Among 11 films that contain niobium, we looked for an ionisation energy of 6.553 eV to within 0.100 eV, calculating one candidate at a time with PBE in the unnamed plane-wave code. The table below lists the band gap of each candidate, taken from earlier calculations.

```
candidate          crystal structure                    film  band gap (eV)
Li2NbBiO6(11-20)                 R-3                   7.9 Å           0.99
Na2Nb2SeO5(10-11)                  –  9 Å, Se at the surface           2.46
TiNbO4(100)                  P-42_1m                   9.5 Å           0.15
Li2Nb2SO5(10-11)                   –   9 Å, S at the surface           2.48
NbN(110)                      I4_1md                  17.5 Å           0.27
Nb2S5(100)                        C2                  11.7 Å           0.71
Nb2Se3(010)                   P2_1/m                   5.2 Å           0.30
Ba2YNbO6(110)                  Fm-3m                  12.0 Å           2.53
Sc2TaNbO8(010)                  Cmmm                  10.4 Å           2.00
HfNbO4(010)                     Pmmn                   7.2 Å           0.15
NbSiC2(11-20)                   P3m1                   4.8 Å           0.36
```

The choice followed earlier results for films that contain niobium, in which a larger band gap was mostly accompanied by a higher ionisation energy.

A first calculation for Nb2Se3(010) gave 4.712 eV.

The result fell short of the target, so we went to Sc2TaNbO8(010), whose band gap of 2.00 eV is larger. It gave 7.033 eV.

The value was above the target. We moved to a smaller band gap and took Li2NbBiO6(11-20) (0.99 eV), which gave 7.026 eV.

Too high. The next candidate, Nb2S5(100), had a smaller band gap of 0.71 eV and came out at 6.299 eV.

Between 0.71 eV and 0.99 eV was where the band gap of the wanted crystal should have been, according to the search rule and the results collected. When the search ended, no candidate left untried had a band gap in that range. The result nearest to it came from Nb2S5(100), at 6.299 eV.